**A target formation energy among crystals that contain tungsten**

The question here is which of 13 crystals that contain tungsten has a formation energy of 0.201 eV/atom, within 0.030 eV/atom. The formation energy is calculated for one candidate at a time with MACE-MPA-0 in MACE. From earlier calculations, the volume per atom is available for every candidate. These values appear in the table that follows.

```json
[
  {"candidate": "TiWMoSi3", "structure": "Amm2", "volume per atom (Å³)": 14.2},
  {"candidate": "WMoSi4", "structure": "P4/nmm", "volume per atom (Å³)": 13.5},
  {"candidate": "Ta4NbW3C4", "structure": "Pm", "volume per atom (Å³)": 13.3},
  {"candidate": "W3Si4Ge2", "structure": "Fmm2", "volume per atom (Å³)": 14.1},
  {"candidate": "ZrHfW2N4", "structure": "P-6m2", "volume per atom (Å³)": 11.0},
  {"candidate": "Au6Pt6WMo3", "structure": "I4mm", "volume per atom (Å³)": 16.7},
  {"candidate": "TaWSi4", "structure": "C2/m", "volume per atom (Å³)": 14.0},
  {"candidate": "Ti4W3MoC4N4", "structure": "P3m1", "volume per atom (Å³)": 10.1},
  {"candidate": "WMo", "structure": "CsCl type", "volume per atom (Å³)": 15.8},
  {"candidate": "WMoSiC", "structure": "P3m1", "volume per atom (Å³)": 12.5},
  {"candidate": "TiV2W3N6", "structure": "Imm2", "volume per atom (Å³)": 9.5},
  {"candidate": "Nb3Ir4WSi4", "structure": "Pm", "volume per atom (Å³)": 14.7},
  {"candidate": "AlNiWMo", "structure": "F-43m", "volume per atom (Å³)": 14.1}
]
```

As earlier results for crystals that contain tungsten show, those with a larger volume per atom tend to have a higher formation energy, which serves as a guide in choosing candidates.

A first calculation for WMo yields -0.004 eV/atom. Too low a result points to a larger volume per atom, and Au6Pt6WMo3, at 16.7 Å³, is calculated next, yielding 0.222 eV/atom. Here the tolerance is met, and this crystal is the one that was looked for.